Using SevenNet at the SevenNet-l3i5 level, I search for the strain along [1-100] under uniaxial stress that brings the transverse strain of Ba4Ta2O9 (P6_3/m) to -0.4 %, with a tolerance of 0.1 %. For this question I was limited to -2.4, -1.2, +1.2 and +2.4 %.

I start at -1.2 % and obtain 0.4 %.

At this point my result was too high. It is known that a crystal that is stretched in one direction usually shrinks across it, so the next setting I chose was +1.2 %, and it yielded -0.4 %. This is close enough to -0.4 % to meet the tolerance, and I stopped there.